To determine the pressure that gives Mo3Ge (Pm-3n) a change in volume per atom of −1.15 % (within 0.08 %), I performed calculations with MACE-MPA-0 in MACE 0.3.16. Calculations are available only at the following settings: 1.5, 3, 4.5 and 6 GPa.

I started the search at 6 GPa, where the value comes out as −2.13 %. I began at one end of the range of settings, and the result there was too low. All remaining candidates lie on the opposite side, so the second run uses 4.5 GPa. It gives −1.62 %. A linear estimate from the last two results places the target near 3.1 GPa. I therefore ran at 3 GPa, the closest setting available, which gives −1.10 %. The result falls within the tolerance, and three runs were enough to reach it.